The task is to find the pressure that brings the lattice parameter c of AlGa2N3 (P3m1) to 15.3427 Å, within 0.0200 Å. Each run is a calculation with PBE in VASP. Runs are possible only at the settings 0, 3, 6 and 12 GPa.

At 0 GPa, the calculation gives 15.5205 Å.

Physics helps here: pressure usually shortens the lattice parameters. The current value is too high. So we move to 3 GPa. Its result is 15.4346 Å.

From the last two points, a straight line predicts the target at roughly 6.2 GPa. We choose 6 GPa, which is closest. The result is 15.3545 Å.

This lies within the tolerance, so we are done.